Finding the share of Ga replaced by Al at which CaGa4O7 (C2/c) reaches a target band gap

To locate the share of Ga replaced by Al at which CaGa4O7 (C2/c) attains a band gap of 3.943 eV within 0.080 eV, we performed PBE calculations in CP2K at several settings. The setup permits computations at 0, 25, 50, 87.5 and 100 %, and no further settings are included in the series.

We begin at 87.5 %, where the calculation yields 3.709 eV. The result lies below the target. One run alone does not reveal the direction in which to move, so we try 50 % next and obtain 3.083 eV.

The direction of the last step proved wrong, so a run on the other side, at 100 %, follows. It gives 3.982 eV. This lies within the tolerance around the target of 3.943 eV, so the search ends here after three runs.

For reference, all runs are summarized below in the order in which they were made.

| share replaced (%) | band gap (eV) |
|---|---|
| 87.5 | 3.709 |
| 50 | 3.083 |
| 100 | 3.982 |